### Search among crystals of two elements for a given density

Which of 11 crystals of two elements has a density of 3.277 g/cm³, within 0.300 g/cm³? The density is calculated with PBE in the unnamed code, one candidate at a time.

Already available for all candidates is the mean atomic mass:

```json
[
  {"candidate": "Sn2Sb3", "structure": "R-3c", "mean atomic mass (u)": 121},
  {"candidate": "MoGe", "structure": "Fd-3m", "mean atomic mass (u)": 84},
  {"candidate": "KNa", "structure": "rock salt", "mean atomic mass (u)": 31},
  {"candidate": "Sc3W", "structure": "P6_3/mmc", "mean atomic mass (u)": 80},
  {"candidate": "RbGe2", "structure": "I4/mmm", "mean atomic mass (u)": 77},
  {"candidate": "Pb3O2", "structure": "R-3m", "mean atomic mass (u)": 131},
  {"candidate": "CdCl", "structure": "zinc blende", "mean atomic mass (u)": 74},
  {"candidate": "KNb", "structure": "zinc blende", "mean atomic mass (u)": 66},
  {"candidate": "NaS3", "structure": "P6/mmm", "mean atomic mass (u)": 30},
  {"candidate": "InTe4", "structure": "I4/mmm", "mean atomic mass (u)": 125},
  {"candidate": "Sr2Be", "structure": "cubic Laves", "mean atomic mass (u)": 61}
]
```

In earlier results for crystals of two elements, the density is mostly higher where the mean atomic mass is higher. This was taken as a guide for the search among crystals of two elements.

The search begins with RbGe2, which gives 4.263 g/cm³. This is too high, so a crystal with a lower mean atomic mass is taken next: KNb, with 66 u. It gives 3.524 g/cm³. This crystal is the one sought, and the search ends here.